The aim was to find the pressure for which the minimum direct gap of NaLiB2O4 (I-4) equals 7.192 eV to within 0.020 eV. To this end, PBE calculations were run with SIESTA 5.4.2. Runs are available at 0, 1.5, 3, 4.5 and 6 GPa only.

At 0 GPa, a value of 6.788 eV was obtained in the first run. A value below the target was obtained in the first run, which used a setting at one end of the range. The search is therefore continued on the one remaining side, with 3 GPa. The result is 6.998 eV. A straight line through the last two runs reaches the target at about 5.8 GPa. The nearest available setting, 6 GPa, was used next and gave 7.199 eV. The target of 7.192 eV is thus met within the tolerance, and the search is ended after three runs.